Target: minimum direct gap = 6.4 eV ± 0.2 eV. Candidates: 11 crystals of three elements. Method: B3LYP in VASP, one candidate per run. Crystal structures were relaxed beforehand with PBEsol. The mean atomic mass of each candidate, known beforehand, is given in the table.

| candidate | structure | mean atomic mass (u) |
|---|---|---|
| Al3SbAs2 | I-4m2 | 59 |
| Si3GeO8 | C2 | 24 |
| K4ZnP2 | R-3m | 41 |
| SiGeO4 | F-43m | 27 |
| SnSiO4 | F-43m | 35 |
| SnSiO4 | Cmmm | 35 |
| Ga2SbAs | P-4m2 | 84 |
| BiAsO4 | P2_1/c | 58 |
| LiInTe2 | P3m1 | 94 |
| HfCdO3 | R3c | 68 |
| CaMg2Bi2 | P-3m1 | 101 |

In earlier results for crystals of three elements, the minimum direct gap mostly falls as the mean atomic mass rises: a higher mean atomic mass goes with a smaller minimum direct gap. The candidates are chosen accordingly.

1. Starting with Al3SbAs2, the calculated minimum direct gap is 2.5 eV.
2. The value is below the target, which calls for a lower mean atomic mass. Si3GeO8, at 24 u, gives 6.9 eV.
3. From a straight line through the two latest results, the mean atomic mass sought is about 28 u, so SiGeO4, whose mean atomic mass of 27 u is nearest among those remaining, is calculated next. It gives 6.5 eV.

This crystal is the one sought, and the search ends after three runs.